**Search over thickness of a film with (001) faces for a target electron affinity of CdCl2 (Pnnm)**

Goal: an electron affinity of 4.784 eV (tolerance 0.010 eV) for CdCl2 (Pnnm), by adjusting the thickness of a film with (001) faces. Method: PBEsol in VASP. Only the settings 3.9, 5.8, 7.8 and 9.7 Å are open to me for calculations.

Starting point: 5.8 Å, result 4.757 eV.
The value is below the target. To find the direction, I tried 7.8 Å, which gave 4.784 eV.
The result lies within the tolerance of the target, so no further runs are needed.